The aim is to find the biaxial strain in the (0001) plane that gives VWSe2S2 (P-6m2) a volume per atom of 17.683 Å³, within 0.040 Å³. This is worked out with a series of calculations using PBE+D3(BJ) in VASP 6.6.1. Results can be obtained for -3, -2, -1 and 0 % and nothing in between.

To begin with, a run at 0 % gives 18.263 Å³. With the current value too high, we can use a simple physical fact. Stretching a crystal usually gives it more volume. Following this, the search moves to -2 % and obtains 17.681 Å³. That is close enough, and the search ends. If we interpolate between the runs, exactly 17.683 Å³ falls at about -1.99 %.